Using PET-OMAD-S in UPET 0.3.1, we calculate the maximum zone-centre phonon frequency without LO shift of 10 crystals that contain tungsten one by one until a value of 714 cm⁻¹, within 20 cm⁻¹, is found.

Earlier calculations provide the mean nearest-neighbour distance of each candidate, listed as follows.

<table>
<tr><th>candidate</th><th>mean nearest-neighbour distance (Å)</th></tr>
<tr><td>NbWO4 (Cmmm)</td><td>1.99</td></tr>
<tr><td>TiWAsP (Imm2)</td><td>2.48</td></tr>
<tr><td>NbWC (P3m1)</td><td>2.14</td></tr>
<tr><td>VWSi3Ge (Amm2)</td><td>2.57</td></tr>
<tr><td>AlWAsC (P3m1)</td><td>2.14</td></tr>
<tr><td>Ta2W2Si5Ge3 (Pm)</td><td>2.65</td></tr>
<tr><td>CrW2O9 (Cmmm)</td><td>1.85</td></tr>
<tr><td>V2WGe6 (C222)</td><td>2.58</td></tr>
<tr><td>K2TiWO6 (R3m)</td><td>2.02</td></tr>
<tr><td>TaWMo2N4 (Pmm2)</td><td>2.17</td></tr>
</table>

Earlier results for crystals that contain tungsten link a larger mean nearest-neighbour distance to a lower maximum zone-centre phonon frequency without LO shift in most cases, and the candidates are chosen accordingly.

As the first candidate, VWSi3Ge has a maximum zone-centre phonon frequency without LO shift of 407 cm⁻¹.

The value is too low. We therefore turn to TaWMo2N4, whose mean nearest-neighbour distance is smaller at 2.17 Å, and obtain 556 cm⁻¹.

Being below the target, the result calls for a smaller mean nearest-neighbour distance. The next candidate, NbWO4 at 1.99 Å, gives 703 cm⁻¹.

With a result matching 714 cm⁻¹, this crystal is the one sought, identified after three runs.